Aim: to find the pressure at which the lattice parameter a of CeO2 (fluorite) reaches 5.3791 Å, within 0.0030 Å. Method: MS2 calculations in VASP 6.6.1. No setting other than 0, 2, 4 and 6 GPa can be used in the runs.

First setting: 0 GPa. Result: 5.4138 Å. At this stage the result is too high, and pressure usually shortens the lattice parameters. Setting 4 GPa is therefore run next. It gives 5.3783 Å. With this result inside the tolerance, the search is concluded.